**Selection of a crystal with a given density from crystals that contain carbon**

Target: density of 6.074 g/cm³, tolerance 0.300 g/cm³. Candidates: 12 crystals that contain carbon. Method: PBEsol. Program: VASP. Calculations are made one candidate at a time. The following table gives the mean atomic mass of every candidate, which is available in advance.

\begin{tabular}{lr}
\hline
candidate & mean atomic mass (u) \\
\hline
Mo3SiC4 (P-43m) & 45.5 \\
AgC6 (P6/mmm) & 25.7 \\
Sr2AuC (Cmcm) & 96.1 \\
Hf8Al4CN3 (P-3m1) & 99.4 \\
Li2CO3 (C2/c) & 12.3 \\
TiSn2C3 (P3m1) & 53.6 \\
CeMo2Si2C (P4/mmm) & 66.7 \\
Zr2Hf4CN5 (Cm) & 81.5 \\
Nb3Ru3CN5 (P4mm) & 55.3 \\
SnGeSiC (Cm) & 57.9 \\
K4TiCO6 (C2) & 26.0 \\
ZrTa3Si4C8 (I-4m2) & 52.7 \\
\hline
\end{tabular}

Earlier results for crystals that contain carbon show that those with a higher mean atomic mass mostly have a higher density. This guides the choice of candidates.

The search begins with AgC6, which gives 3.192 g/cm³. Since the value falls short of the target, the search moves to a higher mean atomic mass. ZrTa3Si4C8, at 52.7 u, gives 7.013 g/cm³. Assuming a linear relation between the last two points gives 46.1 u. The remaining candidate closest to this in mean atomic mass is Mo3SiC4 (45.5 u). Its value is 6.265 g/cm³. The search is complete: the crystal sought has been identified after three runs.